At which biaxial strain in the (001) plane does the density of W2MoSi6 (C222) reach 8.46 g/cm³, within 0.02 g/cm³? Calculations with PET-OMAD-S in UPET 0.3.1 answer this. The available runs use 0, +1, +2 and +3 %, and nothing lies in between.

We start at 0 % and obtain 8.78 g/cm³. The current result is too high. Since stretching a crystal usually lowers its density, the next run moves to +1 %, which gives 8.67 g/cm³. From a straight line through the last two points, the target lies at about +2.9 %. The nearest setting, +3 %, gives 8.46 g/cm³. The search ends here, since the result matches 8.46 g/cm³ within the tolerance.